**Adjusting pressure to reach a chosen mean nearest-neighbour distance in BaO2 (I4/mmm)**

Goal: a mean nearest-neighbour distance of 1.8485 Å (within 0.0020 Å) for BaO2 (I4/mmm), to be reached by adjusting the pressure. All runs used PBEsol in Quantum ESPRESSO 7.5. The runs were limited to 0, 2.5, 5, 7.5 and 10 GPa. No other settings were possible.

The series began at 0 GPa, with a result of 1.8733 Å. Result too high. Because pressure usually brings the atoms closer together, the search moved to 2.5 GPa, which returned 1.8593 Å. A linear estimate placed the target at about 4.4 GPa. The run was made at 5 GPa instead, as the nearest possible setting, and gave 1.8475 Å. The result lay within the tolerance, so the search stopped there.